# Locating a target effective electron mass among crystals of space group Cmm2

Calculations with PBEsol in VASP, one candidate at a time, are to find which of 10 crystals of space group Cmm2 has an effective electron mass of 0.056 mₑ within 0.010 mₑ. Earlier calculations supply the band gap of the candidates, which the table below collects.

```json
[
  {"candidate": "Mg2ZnCdSe2S2", "band gap (eV)": 1.818},
  {"candidate": "Ba2TeS5", "band gap (eV)": 0.973},
  {"candidate": "BeCd3Se2S2", "band gap (eV)": 1.259},
  {"candidate": "ZrSiSn2O8", "band gap (eV)": 1.984},
  {"candidate": "Mg2Cd2TeSeS2", "band gap (eV)": 1.206},
  {"candidate": "Mg3CdI2N2", "band gap (eV)": 0.967},
  {"candidate": "ZnCd3Te2S2", "band gap (eV)": 0.481},
  {"candidate": "Ba2CaTi3O9", "band gap (eV)": 1.866},
  {"candidate": "AlIn3As2P2", "band gap (eV)": 0.623},
  {"candidate": "Mg3HgSe2S2", "band gap (eV)": 1.466}
]
```

Since earlier results for crystals of space group Cmm2 mostly pair a larger band gap with a larger effective electron mass, the search is steered accordingly.

For Mg2ZnCdSe2S2, the first candidate, the effective electron mass comes out as 0.169 mₑ. Since the result is too high, Mg3HgSe2S2 is taken next, with its smaller band gap of 1.466 eV. It gives 0.165 mₑ. Too high. Moving to a smaller band gap, the next candidate is BeCd3Se2S2 (1.259 eV), which gives 0.138 mₑ. A straight line through the last two results puts the target at a band gap of about 0.630 eV. Of the crystals left, AlIn3As2P2 comes nearest, at 0.623 eV, and gives 0.055 mₑ. This crystal is therefore the one sought, found after four runs.